Which of these 12 crystals of two elements has a maximum instantaneous d-shell moment of 1.59 μB, give or take 0.04 μB? We go through them one by one, computing the maximum instantaneous d-shell moment with PBEsol+DMFT in w2dynamics 1.1.5 on the bands of Quantum ESPRESSO 7.5. The geometries used here come from an earlier relaxation with r2SCAN. The calculations assume a paramagnet at 600 K.

Earlier calculations provide the maximum lasting d-shell moment for all of the candidates, collected in this table:

```
candidate  structure  max. lasting moment of a d shell (μB)
V5S4            I4/m                                    0.2
AlNi           P2_13                                    0.0
TiS2        I4_1/amd                                    0.0
TiPt            Pmma                                    0.2
PtRu          P4/mmm                                    0.3
AuPd           Fd-3m                                    0.0
Ni3Ge       P6_3/mmc                                    0.1
Co7Pt          Fm-3m                                    1.1
TiTe       NiAs type                                    0.4
CoTe2      CdI2 type                                    0.1
NiO         P4_2/mmc                                    1.8
Fe7Ni          Fm-3m                                    1.8
```

For crystals of two elements, earlier results show that the maximum lasting d-shell moment and the maximum instantaneous d-shell moment mostly rise together, with a larger maximum lasting d-shell moment going along with a larger maximum instantaneous d-shell moment, and that guides the search.

The first calculation is for Fe7Ni, and the result is 2.39 μB.

The result is too high, so a crystal with a smaller maximum lasting d-shell moment comes next: TiTe, with a maximum lasting d-shell moment of 0.4 μB. It gives 1.77 μB.

We're above the target, so we pick CoTe2, whose maximum lasting d-shell moment of 0.1 μB is smaller. That gives 1.33 μB.

The linear estimate from the last two results is a maximum lasting d-shell moment of about 0.3 μB. Of those left, PtRu is nearest, with 0.3 μB, and it comes out at 1.62 μB.

That matches the target of 1.59 μB, so this is the crystal the search was after.